Searching among crystals of two elements for a prescribed band gap

Which of 9 crystals of two elements has a band gap of 1.11 eV, within 0.10 eV? We calculate the band gap one candidate at a time with AM05 in Quantum ESPRESSO. Prior relaxation of the structures used HSE06. Each candidate's mean atomic mass, known in advance, is given in the table.

```
candidate       mean atomic mass (u)
HfS2 (Pca2_1)                  80.87
CdTe (R3m)                    120.00
GeTe (R3m)                    100.11
MgTe (R3m)                     75.95
HfSe2 (Pca2_1)                112.14
HfO2 (Pca2_1)                  70.16
Nb2O5 (C2/m)                   37.97
ZrO2 (Pca2_1)                  41.07
ZnTe (R3m)                     96.49
```

Earlier results for crystals of two elements show that a higher mean atomic mass mostly goes with a smaller band gap, which guides the choice of candidates.

1. Starting with HfO2, we obtain a band gap of 4.40 eV.
2. Too high: the next candidate needs a higher mean atomic mass. CdTe, at 120.00 u, yields 0.66 eV.
3. Drawing a straight line through the last two results suggests a mean atomic mass near 114.00 u. The nearest remaining candidate is HfSe2 (112.14 u), giving 0.79 eV.
4. A linear estimate from the last two results places the target near a mean atomic mass of 92.79 u. The closest remaining candidate, ZnTe at 96.49 u, yields 1.12 eV.

This crystal meets the target of 1.11 eV within the tolerance, so the search stops here.